The task in this entry is to find, among 12 crystals that contain magnesium, one whose minimum direct gap is 1.8 eV within 0.1 eV. Each candidate is calculated separately with r2SCAN in Quantum ESPRESSO 7.5. The structures used here had been relaxed beforehand with PBEsol, not with the method of the calculations themselves. The table below gives the known mean atomic mass of all candidates.

```
candidate	structure	mean atomic mass (u)
BaMg2P2	P-3m1	50
MgHfN2	I4_1/amd	58
Mg2Ag2CS	P4mm	51
MgBe2N2	P-3m1	14
MgHgS2	P-4m2	72
MgZnO2	Pmc2_1	30
MgZn3O4	Pm	36
MgZnO2	P4/mmm	30
LiMgN	Pnma	15
Mg3ZnO4	P4/mmm	25
Cs2MgH2F2	I4/mmm	47
Mg3P2	P-3m1	27
```

In earlier results for crystals that contain magnesium, crystals with a higher mean atomic mass mostly had a smaller minimum direct gap. I rely on this when picking the next candidate.

A first calculation, for Mg2Ag2CS, gives a minimum direct gap of 0.7 eV. The value falls short of the target. Next comes MgZn3O4, with a lower mean atomic mass of 36 u, and it gives 1.8 eV. This crystal meets the target of 1.8 eV, so the search ends here.